**Target density for Ti2Pt2SiGe (P-4m2): a scan over biaxial strain in the (001) plane**

We seek the biaxial strain in the (001) plane for which the density of Ti2Pt2SiGe (P-4m2) equals 9.19 g/cm³ within 0.01 g/cm³. The calculations are done with PET-OMat-S using UPET. The set of possible settings was limited to -1.6, -0.8, 0, +0.8 and +1.6 %.

Run one is at 0 %, with a result of 9.29 g/cm³. The value obtained so far is too high. Since stretching a crystal usually lowers its density, the search moves to +0.8 %. This run gives 9.23 g/cm³.

A straight line through the last two runs reaches the target at about +1.33 %. The nearest available setting is +1.6 %. It gives 9.17 g/cm³. No setting meets the target of 9.19 g/cm³. The neighbouring settings +0.8 % and +1.6 % give results on either side of it, but neither lies within the tolerance. The closer of the two is +1.6 %, with 9.17 g/cm³. A straight line between the two results reaches the target at about +1.33 %.